The question here is at which strain along [0001] under uniaxial stress the volume per atom of ZrTaC2 (R-3m) reaches 11.793 Å³, within 0.010 Å³. I answered it with PBEsol calculations in Quantum ESPRESSO. Only a fixed set of settings could be run, namely -2, -1, 0, +1 and +2 %.

A first run at 0 % resulted in 11.735 Å³.

It is known that stretching a crystal usually gives it more volume. Because the current value was too low, this pointed to +1 % as the next setting, and the run there gave 11.794 Å³.

Since this value lies within the tolerance, no further runs were needed, and the search took two runs in total.

Between the runs, the value of 11.793 Å³ would be met exactly at roughly +0.98 %.